The question: at which biaxial strain in the (001) plane does the band gap of Mg2SiO4 (spinel) reach 5.02 eV, within 0.02 eV? Calculations with PBEsol in VASP answer it. Only the settings -1.6, -0.8, 0, +0.8 and +1.6 % are open to us.

The starting point is +0.8 %. There the value is 4.81 eV.
The value lies below the target. One point does not fix the direction. So we try 0 % next, which gives 4.93 eV.
By a linear estimate, the target lies at about −0.60 %. The nearest setting available is −0.8 %, which yields 5.02 eV.
This meets the target within the tolerance. The search took three runs.